At which biaxial strain in the (11-20) plane the volume per atom of AlGaIn2O6 (R3) reaches 11.229 Å³, within 0.020 Å³, is determined below by a series of SevenNet-l3i5 calculations in SevenNet 0.13.0. The available runs are restricted to the settings -0.75, 0, +0.75 and +1.5 %.

At +0.75 %, the first run yields 11.136 Å³. It is known that stretching a crystal usually gives it more volume. With the present value too low, the appropriate next setting is +1.5 %, and it gives 11.240 Å³. With this result the target of 11.229 Å³ is met within the tolerance, and the search ends. The setting for exactly 11.229 Å³, interpolated between the runs, is about +1.421 %.